We want to know the strain along [1-100] under uniaxial stress at which Cd6Te4SeS (P3) has a mean nearest-neighbour distance of 2.6568 Å, to within 0.0006 Å. The runs below were done with Stillinger-Weber in LAMMPS 22 Jul 2025. Calculations are available only at the following settings: -2.4, -1.2, 0, +1.2 and +2.4 %.

Starting at 0 %, we obtain 2.6613 Å. Given that the value is too high and that stretching a crystal usually moves its atoms apart, the appropriate next setting is −2.4 %. It yields 2.6530 Å. The last two runs, joined by a straight line, point to about −1.3 %. The nearest available setting is −1.2 %. It gives 2.6570 Å. With this result the target of 2.6568 Å is met, and the search ends.